# Matching a target density within crystals that contain aluminium

The question here is which of 15 crystals that contain aluminium has a density of 2.42 g/cm³, within 0.10 g/cm³. We calculate the density for one candidate at a time with PBE+D3(BJ) in the unnamed code.

Known mean atomic mass of the candidates:

| candidate | mean atomic mass (u) |
|---|---|
| Al2O3 (R-3c) | 20.4 |
| AlNi (CsCl type) | 42.8 |
| TiAl3 (Pmm2) | 32.2 |
| AlN (wurtzite) | 20.5 |
| Al2Cu (P4/mmm) | 39.2 |
| Ti3Al (P6_3/mmc) | 42.6 |
| Al2O3 (Pmm2) | 20.4 |
| Be2Al (P6/mmm) | 15.0 |
| TiAl (CsCl type) | 37.4 |
| AlCo (CsCl type) | 43.0 |
| ScAl3 (Cu3Au type) | 31.5 |
| AlN (zinc blende) | 20.5 |
| TiAl3 (Cu3Au type) | 32.2 |
| Ti3Al (P-6m2) | 42.6 |
| AlCl3 (C2/m) | 33.3 |

Among crystals that contain aluminium, a higher mean atomic mass has mostly gone together with a higher density in earlier results, which helps guide the choice here. We start with TiAl3 (Pmm2), which gives 3.43 g/cm³. That is too high, so we pick a crystal with a lower mean atomic mass next: AlN (wurtzite), whose mean atomic mass is 20.5 u. It gives 3.27 g/cm³. Too high, so the next candidate should have a lower mean atomic mass. We take Be2Al (15.0 u) and get 2.37 g/cm³. So this crystal matches within the tolerance, and the search stops here.